**Adjusting the pressure to set the volume per atom of AlAuO2 (R-3m)**

Calculations with SevenNet-l3i5 in SevenNet 0.13.0 were made to find at which pressure the volume per atom of AlAuO2 (R-3m) would come to 11.10 Å³, with a tolerance of 0.02 Å³. Calculations could be performed at 0, 1.5, 3 and 6 GPa, and at these settings alone.

Starting at 6 GPa, the calculation gave 10.84 Å³. Because pressure lowers the volume per atom, and the value up to this point was too low, 1.5 GPa was taken as the next setting. It yielded 11.09 Å³. Since the value was within the tolerance, the search concluded, having required two runs in all.